## Tuning the mean nearest-neighbour distance of Al4C3 (R-3m) by biaxial strain in the (0001) plane

The question was at which biaxial strain in the (0001) plane the mean nearest-neighbour distance of Al4C3 (R-3m) reaches 1.982 Å, within 0.001 Å. We answered it with PW91 calculations in GPAW. Calculations could be set up at -1.6, -0.8, 0, +0.8 and +1.6 % and at no other settings.

The search began at 0 %. The result was 1.976 Å. Because stretching a crystal usually moves its atoms apart and the last result was too low, the next setting followed directly: +1.6 %. Its run gave 1.987 Å.

A linear estimate from the last two runs gave about +0.87 %. At +0.8 %, the nearest available setting, the result was 1.982 Å. That result met the target of 1.982 Å, and no further runs were made.